**Which of the crystals that contain magnesium has the required formation energy?**

Worked exercise: from a list of 10 crystals that contain magnesium, identify one with a formation energy of −0.7104 eV/atom, give or take 0.0800 eV/atom. The calculations use PBEsol in VASP and are done one by one.

Earlier calculations have provided the mean nearest-neighbour distance for every candidate. These are collected in the following table.

```
candidate            mean nearest-neighbour distance (Å)
Mg3CdTe3Se (P4/mmm)                                 2.92
Mg2ZnCdSe4 (P4mm)                                   2.68
Sr4MgCr3O10 (I-4m2)                                 2.07
Mg2Cu (P6_222)                                      2.67
MgMoPb2O6 (I4/m)                                    2.07
DyMg (CsCl type)                                    3.27
MgAlHC (P4/mmm)                                     2.14
LuMg6Sc (P-6m2)                                     3.16
MgSc2S4 (spinel)                                    2.47
MgZn3S4 (P3m1)                                      2.33
```

Earlier results for crystals that contain magnesium show that those with a larger mean nearest-neighbour distance mostly have a higher formation energy. We use this to guide the choice.

Take DyMg first. Its calculated formation energy is 0.0787 eV/atom. The result is above the target. The next candidate should have a smaller mean nearest-neighbour distance, and Mg3CdTe3Se, at 2.92 Å, gives −0.7358 eV/atom. This is the crystal that meets the target of −0.7104 eV/atom, and we stop after two runs.